### How I found the pressure for a chosen mean nearest-neighbour distance in Mn4FeCo4Ni4Cu3 (I4mm)

The question is at which pressure the mean nearest-neighbour distance of Mn4FeCo4Ni4Cu3 (I4mm) reaches 2.4353 Å, within 0.0020 Å. I answered it with PET-OMat-S calculations in UPET 0.3.1. Runs are only possible at 0, 2.5, 5 and 10 GPa, so I'll stick to those.

At 0 GPa the first calculation gives 2.4474 Å. At this point the value is too high. Since pressure usually brings the atoms closer together, I moved to 2.5 GPa, which gave 2.4365 Å. Since this is within the tolerance, I ended the search here.